This search varies the biaxial strain in the (001) plane for K2TaNbO6 (P4/mmm). The target is a band gap of 3.492 eV, give or take 0.007 eV. The calculations use HSE06@PBE in GPAW 26.7.0. Structure relaxation was done separately, with PBEsol. The settings available for runs are -1, 0, +1 and +2 %, and no others.

We start at -1 %. The result is 3.523 eV. The first run at an extreme setting gave a value that was too high. This leaves settings on one side only. We therefore try 0 %. The result is 3.489 eV. This falls within the tolerance of the target value, 3.492 eV. The search ends after two runs. An interpolation between the runs puts exactly 3.492 eV at roughly -0.09 %.